## Search over biaxial strain in the (010) plane for a chosen volume per atom of Lu2CoRu5B4 (Cmmm)

We want the biaxial strain in the (010) plane at which Lu2CoRu5B4 (Cmmm) has a volume per atom of 12.20 Å³, to within 0.02 Å³. To find it we run AM05 in SIESTA 5.4.2 at several settings. Only -1, 0, +1 and +2 % are available as settings for a run.

Starting point: 0 %, which gives 12.32 Å³.

The current result is too high. It helps to recall that stretching a crystal usually gives it more volume. Following that, we moved to -1 %, with a result of 12.20 Å³.

This is close enough to the target of 12.20 Å³, and the search stops after two runs.